A target band gap of 1.870 eV for In6WO12 (R-3), within 0.008 eV, is approached by varying the strain along [0001] under uniaxial stress, with each run computed using TPSS in VASP. Runs could be performed at 0, +1.2, +2.4 and +3.6 % only.

The search is started at 0 %, where 2.042 eV is obtained.

The value from the first run at an extreme setting was found to be too high, which left settings on one side only. +1.2 % was taken next and gave 1.983 eV.

A straight line through the last two runs reaches the target at about +3.5 %. The nearest available setting, +3.6 %, gives 1.873 eV.

The tolerance is therefore satisfied, and the search was completed after three runs.